Problem: 12 crystals that contain lead are candidates for a c-axis thermal expansion coefficient at 300 K of 51.85 ×10⁻⁶/K, within 4.00 ×10⁻⁶/K. We calculate them one by one with PET-OMAD-S in UPET 0.3.1.

Start from shear modulus, known for each candidate from earlier calculations.

\begin{tabular}{lr}
\hline
candidate & shear modulus (GPa) \\
\hline
PbSnS2 (R-3m) & 25.8 \\
MgPbTeSe (R3m) & 25.0 \\
CdPb2S3 (P-3m1) & 23.2 \\
MgPb2S3 (P-3m1) & 38.1 \\
CdPb2Se3 (P-3m1) & 20.7 \\
MgPb2SeS2 (P-3m1) & 30.1 \\
SnPbTe2 (R-3m) & 22.0 \\
Pb3Te2S (P-3m1) & 19.1 \\
Ni3Pb2S2 (R-3m) & 24.3 \\
PtPb (NiAs type) & 21.9 \\
Pb3TeSe2 (P-3m1) & 24.1 \\
CdPb2SeS2 (P-3m1) & 22.9 \\
\hline
\end{tabular}

Use the trend found earlier for crystals that contain lead: a higher shear modulus mostly means a smaller c-axis thermal expansion coefficient at 300 K.

1. The first candidate is MgPbTeSe, with a c-axis thermal expansion coefficient at 300 K of 7.16 ×10⁻⁶/K.
2. Since the value is too low, CdPb2Se3 follows, its shear modulus being lower at 20.7 GPa. It yields 54.41 ×10⁻⁶/K.

This crystal meets the tolerance and ends the search.